For SnPb (R-3m), the in-plane stress depends on biaxial strain in the (10-10) plane. The aim is a value of 0.68 GPa, within 0.10 GPa. The calculations are done with MACE-MPA-0 in MACE. The settings at which a calculation may be performed are restricted to -3, -1.5, +1.5 and +3 %.

At +3 %, the first run yields 1.27 GPa. So far the result was too high. It is known that more stretching needs more tensile stress. That pointed to +1.5 % as the next setting. The run gave 0.68 GPa. The target is met within the tolerance. That ends the search after two runs.